# Solving for the pressure at which KLiTa2O6 (R32) reaches a target density

The pressure is varied for KLiTa2O6 (R32). The aim is a density of 6.994 g/cm³, with a tolerance of 0.010 g/cm³. CP2K computes each run with PBE. We can run the calculation at 0, 1.5, 3 and 4.5 GPa, and at no other setting.

At 0 GPa, the first run yields 6.840 g/cm³.

The value so far is too low. We know that pressure raises the density. The next setting is therefore 1.5 GPa. It gives 6.921 g/cm³.

Draw a straight line through the last two points. It meets the target near 2.9 GPa. At 3 GPa, the closest setting, we get 6.994 g/cm³.

6.994 g/cm³ is close enough to 6.994 g/cm³. The search ends at 3 GPa, after three runs.